**Search over biaxial strain in the (001) plane for a target density in In2Ag8AuSb (Amm2)**

The aim is to determine the biaxial strain in the (001) plane for which In2Ag8AuSb (Amm2) attains a density of 10.131 g/cm³, within a tolerance of 0.010 g/cm³. The calculations are carried out in VASP with PBE. Calculations are available only at the following settings: -1.6, -0.8, 0, +0.8 and +1.6 %.

At 0 %, the initial calculation yields 10.007 g/cm³.

So far the result is too low. It is known that stretching a crystal usually lowers its density. The search therefore moves to -1.6 %, which yields 10.127 g/cm³.

With this result inside the tolerance, the search is complete after two runs.